Using PBE in VASP, runs at several settings of the biaxial strain in the (0001) plane are made until the density of AlGa2In2Sb5 (R3m) lies within 0.01 g/cm³ of 5.00 g/cm³. Calculations are available only at -0.75, 0, +0.75 and +1.5 %.

We start at 0 %, which gives 5.11 g/cm³.

So far the value is too high. The next setting, +1.5 %, is chosen on the side indicated by the fact that stretching a crystal usually lowers its density, and it gives 5.00 g/cm³. With this result inside the tolerance, the search is complete after two runs.